For PdTe2 (Pa-3), we search for the pressure that yields a change in volume per atom of −4.33 %, allowing a deviation of 0.20 %. Each trial is a calculation with MACE-MPA-0 in MACE. A run is possible at each of 1, 2, 3 and 4 GPa, and these are the only settings we can use.

At 1 GPa, the initial run gives a value of −1.65 %.
The first run already used a setting at one end of the available range, and its value came out too high. Only settings on one side of it are therefore left to try, so the search moves on to 2 GPa, which gives −3.11 %.
If the last two results are joined by a straight line, the target falls at about 2.8 GPa. The closest setting on offer is 3 GPa, which gives −4.40 %.
That is within the tolerance around the target of −4.33 %, which brings the search to an end.